We search 13 crystals that contain aluminium for a mean nearest-neighbour distance of 1.7570 Å, within 0.0300 Å. Each candidate needs its own calculation. These use SevenNet-0 in SevenNet.

The following table gives the known mean atomic mass of every candidate.

| candidate | structure | mean atomic mass (u) |
|---|---|---|
| La2Al6AuPt | Cm | 83 |
| Al2NiRu | P4/mmm | 53 |
| Ca2TaAlO6 | Fm-3m | 38 |
| Mn2ZnAl4Ni | Pmmm | 43 |
| Al4As3P | Cm | 45 |
| AlP | rock salt | 29 |
| ScAl2GaN4 | P3m1 | 28 |
| YScAlInO6 | R3 | 37 |
| TiAl2PbO6 | R32 | 41 |
| TaMnAlCo | F-43m | 80 |
| AlInO3 | Imma | 38 |
| AlH2F | P4/mmm | 12 |
| CaZrAl2Se6 | I-42m | 66 |

We know something about crystals that contain aluminium from earlier results. Their mean atomic mass and mean nearest-neighbour distance mostly rise together. So a candidate with a higher mean atomic mass likely has a larger mean nearest-neighbour distance. Ca2TaAlO6 is calculated first. Its mean nearest-neighbour distance is 2.0694 Å. Too high. We move to a lower mean atomic mass and choose ScAl2GaN4 (28 u). The result is 1.9391 Å. A linear estimate from the last two results points to a mean atomic mass near 14 u. The closest remaining candidate is AlH2F (12 u). The result is 1.7600 Å. The tolerance is met. We have found the crystal we were looking for.